## Finding the shear strain between [010] and [001] at which ZrPtS4 (P2/m) reaches a set band gap

Task: set the shear strain between [010] and [001] so that the band gap of ZrPtS4 (P2/m) is 0.464 eV, within 0.010 eV. Method: PBE+D3(BJ). Program: VASP 6.6.1. Only the settings 0, +2.25, +4.5 and +6.75 % can be computed.

Start at +2.25 %. The run gives 0.536 eV.

This is too high. The direction is not yet known, so a second run is made at 0 %. It gives 0.589 eV.

The last two runs define a straight line. It meets the target near +5.3 %. The closest setting is +4.5 %, which gives 0.457 eV.

This is within the tolerance. The search ends.